The band gap of MoS2 (P6_3/mmc) as a function of number of layers

At which number of layers does the band gap of MoS2 (P6_3/mmc) come to 0.969 eV, within 0.050 eV? We answer this with r2SCAN calculations in VASP 6.6.1. All structures used here were relaxed beforehand with PBE+D3(BJ). Calculations are available only at 1, 2, 3 and 5 layers.

The calculation at 3 layers, the starting point, gives 1.125 eV. Since the result exceeds the target and the direction of change is not yet known, a second run follows at 1 layer, yielding 1.902 eV. The direction of the last step was wrong. The run at 5 layers, on the opposite side, yields 0.987 eV. This result lies within the tolerance, which ends the search after three runs.